**Which of the crystals that contain boron meets the volume per atom requirement**

We look for a crystal with a volume per atom of 26.09 Å³, within 0.30 Å³, among 12 crystals that contain boron. Candidates are calculated one at a time with LDA, using VASP. The known mean atomic mass of all candidates is listed below.

```
candidate     structure  mean atomic mass (u)
LaNiBN           P4/nmm                  55.6
B4SbAs3              Cm                  48.7
MgTiB4           P6/mmm                  19.2
ZrB           rock salt                  51.0
AlB3AsN3           P3m1                  22.0
BN          zinc blende                  12.4
AlGaB3P3N2           Cm                  25.0
B4Sb2AsP            R3m                  49.1
BP          zinc blende                  20.9
Ag2BC2           I4/mmm                  50.1
AlInBSb3           Imm2                  86.3
MnFe2NiB4            Pm                  33.6
```

For crystals that contain boron, earlier results indicate that the volume per atom is mostly larger where the mean atomic mass is higher. The choice of candidates follows this trend.

The first candidate is MnFe2NiB4, and its volume per atom comes out at 7.62 Å³. Since the value is too low, the next choice is AlInBSb3, with a higher mean atomic mass of 86.3 u. The result is 26.22 Å³. This is the crystal the search was looking for.